Calculations with r2SCAN in GPAW are used to find the biaxial strain in the (001) plane at which the density of NaCl (rock salt) is 2.157 g/cm³, within 0.005 g/cm³. The available runs are restricted to -1.5, -0.75, 0, +0.75 and +1.5 %, and no intermediate settings can be computed.

The first run, at -1.5 %, gives 2.266 g/cm³. The current value is too high. It is known that stretching a crystal usually lowers its density. The search therefore moves to -0.75 %, which yields 2.238 g/cm³.

Linear estimation from the last two results places the target near +1.42 %. The closest setting available is +1.5 %, where the value is 2.158 g/cm³. This value meets the target of 2.157 g/cm³ within the tolerance, and no further run is needed.

For reference, the runs described above are tabulated below in the sequence in which they were carried out.

\begin{tabular}{lr}
\hline
strain (\%) & density (g/cm³) \\
\hline
-1.5 & 2.266 \\
-0.75 & 2.238 \\
1.5 & 2.158 \\
\hline
\end{tabular}